Search among 16 crystals of three elements for a net spin moment per atom of 1.26 μB, within 0.05 μB. Each net spin moment per atom is calculated separately, with PBEsol+U in VASP 6.6.1.

Earlier calculations give the volume per atom of each candidate:

| candidate | volume per atom (Å³) |
|---|---|
| CsNiCl3 (P6_3/mmc) | 25.7 |
| VAlSe3 (R32) | 20.5 |
| MnCdTe2 (P-4m2) | 33.3 |
| Cr2CdSe4 (spinel) | 22.5 |
| NaCrSe2 (R-3m) | 20.8 |
| SrMnO3 (P6_3/mmc) | 12.4 |
| SrTi3O6 (P4/mmm) | 11.8 |
| AlFeO3 (R32) | 9.2 |
| CrPbO3 (cubic perovskite) | 11.4 |
| Cu2SiO4 (I-42m) | 11.3 |
| MnPbO3 (P6_3/mmc) | 12.5 |
| Mg2NiO3 (Immm) | 9.1 |
| ZnCoF4 (Cmmm) | 11.2 |
| CaCoF4 (Cmmm) | 13.4 |
| Eu2TeS (P4/mmm) | 30.4 |
| BiFeO3 (R3c) | 12.1 |

Earlier data on crystals of three elements help here. Those with a larger volume per atom tend to have a larger net spin moment per atom. So the volume per atom points to the next candidate.

1. The search begins with NaCrSe2, whose net spin moment per atom is 0.75 μB.
2. Since the result is too low, the next candidate has a larger volume per atom. This is CsNiCl3, with 25.7 Å³. Its result: 0.40 μB.
3. With CsNiCl3 the result got worse, not better. So the volume per atom is not the whole story. The search continues. Since the result is too low, the next candidate has a larger volume per atom. This is MnCdTe2, with 33.3 Å³. Its result: 1.25 μB.

This crystal matches the target 1.26 μB. The search stops after three runs.